This entry documents a search for the strain along [001] under uniaxial stress at which CuWPb2O6 (I4/m) attains a density of 9.354 g/cm³ (tolerance 0.009 g/cm³), using PET-OMat-S in UPET. Calculations are available only at the following settings: 0, +1, +2 and +3 %.

The search begins at 0 %, where the result is 9.460 g/cm³. As stretching a crystal usually lowers its density, and the value obtained so far was too high, the search continued with +2 %. The result was 9.374 g/cm³.

The last step moved in the right direction but not far enough. The next run, at +3 %, gives 9.329 g/cm³. The search ends without a match. Settings +2 % and +3 % are neighbours, and their results bracket 9.354 g/cm³, yet both fall outside the tolerance. Linear interpolation places the target at roughly +2.4 %. The nearest result is that of +2 %, namely 9.374 g/cm³.